The share of In replaced by Al that brings In6As5P (Pm) to the wanted lattice parameter b

The task is to find the share of In replaced by Al at which In6As5P (Pm) has a lattice parameter b of 4.10 Å, within 0.02 Å. I use r2SCAN calculations in VASP 6.6.1 for it. The available runs cover 0, 16.7, 66.7, 83.3 and 100 %, with nothing in between.

At 0 %, the first run comes out at 4.30 Å. The first run was made at an extreme of the available settings, and the value obtained was too high. Only the settings on one side therefore remain, and 66.7 % is taken next. It gives 4.09 Å. That is within the tolerance, and the search stops here.